Calculations with PBE in VASP 6.6.1 search 12 films that contain gallium for a surface energy of 1.529 J/m², within 0.060 J/m², one candidate at a time.

The table below collects the mean nearest-neighbour distance of every candidate, taken from earlier calculations.

```
candidate           crystal structure    film  mean nearest-neighbour distance (Å)
Al2Ga2PN3(11-20)                 P3m1   5.0 Å                                1.928
GaAl3N4(11-20)                   P3m1   4.7 Å                                1.843
AlGa5P6(010)                       Cm   5.8 Å                                2.360
Al2GaAsN2(100)                   P2_1  10.3 Å                                1.995
GaN(001)                    rock salt  12.8 Å                                2.118
Al4GaSb2As3(11-20)                R3m   4.2 Å                                2.472
GaAlN2(100)                    Pmn2_1   9.5 Å                                1.871
Al2Ga3As3P2(100)                 Imm2   6.0 Å                                2.403
ScAl2Ga3N6(10-10)                P31m   9.8 Å                                1.891
GaInCu2O4(11-20)                P-3m1   4.8 Å                                1.884
Ga2AsP(100)                      C2/m   6.6 Å                                2.364
GaHg(001)                       P2_13   8.6 Å                                2.761
```

Among films that contain gallium, a larger mean nearest-neighbour distance mostly goes with a lower surface energy, as earlier results show. The search uses this to pick candidates. A calculation for Al2GaAsN2(100), the first candidate, yields 0.795 J/m². That is too low, so the next candidate has a smaller mean nearest-neighbour distance: GaAlN2(100), at 1.871 Å. It gives 1.915 J/m². From the last two results, a linear estimate places the target at a mean nearest-neighbour distance of about 1.914 Å. We choose Al2Ga2PN3(11-20), whose mean nearest-neighbour distance of 1.928 Å is nearest, and obtain 1.053 J/m². The linear estimate from the two latest results points to a mean nearest-neighbour distance near 1.897 Å. The closest remaining candidate is ScAl2Ga3N6(10-10), at 1.891 Å, which yields 1.856 J/m². After four runs, the search ends without a match. The results so far and the guiding rule place the wanted crystal at a mean nearest-neighbour distance between 1.891 Å and 1.928 Å, yet none of the untried candidates falls in that range. The closest result belongs to ScAl2Ga3N6(10-10), at 1.856 J/m².